Our question is which of 11 crystals that contain zinc has a bulk modulus equal to 79.4 GPa, within a tolerance of 4.0 GPa. We answer it by calculating one candidate at a time, with SevenNet-l3i5 in SevenNet 0.13.0. The table below lists the formation energy of each candidate, as known from earlier calculations.

| candidate | structure | formation energy (eV/atom) |
|---|---|---|
| Mn2ZnCdTe4 | R3m | −0.289 |
| MgZnHg2Se4 | C2 | −0.570 |
| MgZnCd2S4 | P3m1 | −0.856 |
| MgZnO2 | Cm | −2.037 |
| ZnCu2GeTe3Se | P1 | −0.237 |
| Zn3CdS2O2 | Amm2 | −0.976 |
| Zn3CdTe4 | P-43m | −0.474 |
| Sc2Zn3O6 | R3m | −2.326 |
| Zn3CdSO3 | Pm | −1.100 |
| Zr3HfZn4O12 | R3 | −2.530 |
| ZnHgTeSe | P3m1 | −0.361 |

For crystals that contain zinc, earlier results suggest a simple rule: where the formation energy is higher, the bulk modulus is mostly lower. We let this rule guide the search.

For the first run we choose ZnHgTeSe, and obtain 39.9 GPa.

Because this is too low, the next run is for Zn3CdS2O2, a crystal with a lower formation energy (−0.976 eV/atom). It yields 72.3 GPa.

If we draw a straight line through the last two results, we expect the target near a formation energy of −1.111 eV/atom. The closest remaining crystal is Zn3CdSO3 (−1.100 eV/atom), which yields 79.6 GPa.

This crystal meets the target within the tolerance, which concludes the search.